Finding a given mean nearest-neighbour distance among crystals of space group Pmmm that contain fluorine

We look for a mean nearest-neighbour distance of 1.722 Å, within 0.020 Å, among 11 crystals of space group Pmmm that contain fluorine. Each candidate gets its own PBEsol calculation in GPAW 26.7.0.

The mean atomic mass is known for every candidate. It is given below:

| candidate | mean atomic mass (u) |
|---|---|
| CdSiH3F3 | 25.06 |
| CdSnH3F3 | 36.39 |
| Ti2NClF2 | 30.53 |
| TiCdH3F3 | 27.54 |
| Ti2BrNF2 | 37.94 |
| RbKBrF | 55.87 |
| CdPbH3F3 | 47.45 |
| CdGeH3F3 | 30.63 |
| HfTeHF | 81.52 |
| ZnCd2Br4F2 | 71.98 |
| Ti2INF2 | 45.77 |

Earlier work on crystals of space group Pmmm that contain fluorine links mean atomic mass to mean nearest-neighbour distance. A higher mean atomic mass mostly comes with a larger mean nearest-neighbour distance. The choice of candidates follows this.

First comes Ti2INF2. The calculated mean nearest-neighbour distance is 2.133 Å. Too high. Next comes CdSiH3F3, whose mean atomic mass is lower at 25.06 u. Its result is 1.735 Å. Its result meets the target of 1.722 Å. This crystal is the answer.